The search covered 11 crystals that contain rubidium, and the aim was a longitudinal speed of sound of 2.086 km/s, within 0.090 km/s. The longitudinal speed of sound was obtained for each candidate in turn with PET-OMat-S+D3(BJ) in UPET. For each candidate, the volume per atom was available from previous calculations, as the table shows.

```
candidate            volume per atom (Å³)
Rb4PdPtC4 (C2/m)                     26.1
RbKLa2S4 (C2/m)                      29.1
CsRbPb2I6 (Pmn2_1)                   43.4
CsRbPb2Cl6 (Pmn2_1)                  32.1
RbIn2AgBr8 (P-1)                     30.9
Rb2ICl (P4/mmm)                      36.1
RbMgSb (P4/nmm)                      32.9
Rb4CdAsP (R3m)                       40.7
RbKMn2F6 (Fm-3m)                     15.5
CsRbK2Se6 (Cm)                       32.4
Rb2Au2ICl5 (P1)                      31.1
```

Earlier results for crystals that contain rubidium had shown that those with a larger volume per atom mostly had a lower longitudinal speed of sound, and this guided the choice.

The first candidate was RbIn2AgBr8, whose longitudinal speed of sound came out at 2.685 km/s.

As the value was above the target, Rb2ICl was calculated next, having a larger volume per atom, 36.1 Å³. It gave 2.605 km/s.

The value lay above the target. The next candidate therefore had a larger volume per atom: Rb4CdAsP, with 40.7 Å³, which gave 2.649 km/s.

The calculation for Rb4CdAsP went against the rule of thumb and led away from the target. Evidently more than the volume per atom mattered. The search went on. As the value was above the target, CsRbPb2I6 was calculated next, having a larger volume per atom, 43.4 Å³. It gave 2.096 km/s.

The crystal examined last was accordingly the one being looked for.